Among 13 crystals of space group Pm-3m that contain hydrogen, one is to be found whose volume per atom equals 29.4 Å³ within a tolerance of 1.0 Å³. The candidates are calculated one after another, with PET-OMAD-S in UPET.

The following table gives the known mean atomic mass of every candidate.

```json
[
  {"candidate": "Li4HI3", "mean atomic mass (u)": 51.18},
  {"candidate": "LiNi3H4", "mean atomic mass (u)": 23.38},
  {"candidate": "K4H3F", "mean atomic mass (u)": 22.30},
  {"candidate": "K4H3I", "mean atomic mass (u)": 35.79},
  {"candidate": "Na4H3Cl", "mean atomic mass (u)": 16.30},
  {"candidate": "Cs3KH4", "mean atomic mass (u)": 55.23},
  {"candidate": "Cs3RbH4", "mean atomic mass (u)": 61.03},
  {"candidate": "Li4H3Cl", "mean atomic mass (u)": 8.28},
  {"candidate": "Ti3NbH8", "mean atomic mass (u)": 20.38},
  {"candidate": "CsK3H4", "mean atomic mass (u)": 31.78},
  {"candidate": "K3NaH4", "mean atomic mass (u)": 18.04},
  {"candidate": "K4HI3", "mean atomic mass (u)": 67.26},
  {"candidate": "K4H3Cl", "mean atomic mass (u)": 24.36}
]
```

The selection is guided by earlier results for crystals of space group Pm-3m that contain hydrogen, in which a higher mean atomic mass mostly accompanies a larger volume per atom. K4HI3 is calculated first. The result is 40.2 Å³. A value above the target calls for a crystal with a lower mean atomic mass. The choice falls on Li4HI3 (51.18 u), which yields 23.3 Å³. Drawing a straight line through the two most recent results places the target near a mean atomic mass of 56.98 u. The candidate closest to this is Cs3KH4 (55.23 u), which yields 28.8 Å³. This crystal is therefore the one sought, and the search is ended.